At which biaxial strain in the (001) plane does the band gap of AlCuSe2 (I-42d) reach 1.007 eV, within 0.020 eV? Answered by PBE+D3 calculations in GPAW 26.7.0. Before these runs, each structure was relaxed with PBEsol. Runs are possible only at -1.5, 0, +1.5 and +3 %.

The first setting, 0 %, gives 0.976 eV. Too low, and the direction is not yet known, so a second run at +1.5 %: 0.906 eV. The step went the wrong way, so next is -1.5 % on the other side: 1.054 eV. No match. The target of 1.007 eV sits between the results for the adjacent settings -1.5 % and 0 %, both outside tolerance. 0 % is closest with 0.976 eV. A straight line between the two results meets the target at roughly -0.6 %.